**Which biaxial strain in the (10-10) plane gives the wanted mean nearest-neighbour distance for Ru (hcp)**

For Ru (hcp), I need the biaxial strain in the (10-10) plane that brings the mean nearest-neighbour distance to 2.717 Å, within 0.005 Å. The runs use PBE in CP2K. Only -3, -1.5, 0, +1.5 and +3 % can be computed, so I stay with those.

The first run, at 0 %, gives 2.670 Å.

I need to correct a value that is too low. Given that stretching a crystal usually moves its atoms apart, the setting to try is +3 %. It yields 2.714 Å. This result is within the tolerance, so no further runs are needed.